## Finding the strain along [100] under uniaxial stress that gives Ti4CN3 (C2/m) a target volume per atom

For Ti4CN3 (C2/m) we ask which strain along [100] under uniaxial stress gives a volume per atom of 9.77 Å³ within 0.01 Å³. The answer comes from a series of PET-MAD-S 1.6 calculations carried out in UPET 0.3.1. Our choice is restricted to -0.8, 0, +0.8 and +1.6 %, because these are the only settings at which a run can be done.

Our first calculation is at +1.6 %. It gives 9.80 Å³. So far the result is too high. We know that stretching a crystal usually gives it more volume, and this tells us which side to move to. The next setting is 0 %, and it gives 9.73 Å³. Fitting a straight line through the last two results gives about +0.91 %. The next run is at +0.8 %, as close as we can get, and it gives 9.76 Å³. That is within the tolerance, and the search ends here.

The following table summarises the runs discussed so far, from first to last.

```
strain (%)	volume per atom (Å³)
1.6	9.80
0	9.73
0.8	9.76
```